Target for Zn2CdHgS4 (P3m1): ionisation energy of 5.965 eV, tolerance 0.020 eV. The setting varied is thickness of a film with (11-20) faces. Calculations use PBEsol in the unnamed code. We can compute at 3.9, 5.9, 7.9 and 9.8 Å, and at no setting in between.

First run at 5.9 Å gives 6.023 eV.

Too high, and the direction is not yet known. Second run at 7.9 Å: 5.969 eV.

This result is close enough to 5.965 eV, and the search ends.